We sought the share of Al replaced by Sc at which the band gap of AlBN2 (P3m1) reaches 3.48 eV within 0.10 eV, using G0W0@PBEsol calculations in VASP. Prior to these calculations, the geometries were relaxed with PBEsol. Calculations are available only at the following settings: 0, 33.3, 66.7 and 100 %.

The search started at 100 % with a result of 2.95 eV. The first run used the extreme setting and returned a value that was too low. This left settings on a single side of it, of which 33.3 % was tried next. The result was 4.90 eV. From a linear estimate based on the last two runs, the target should be reached near 82 %. The run at 66.7 %, the nearest available setting, gives 3.50 eV. With the target of 3.48 eV reproduced within the tolerance, the search is complete.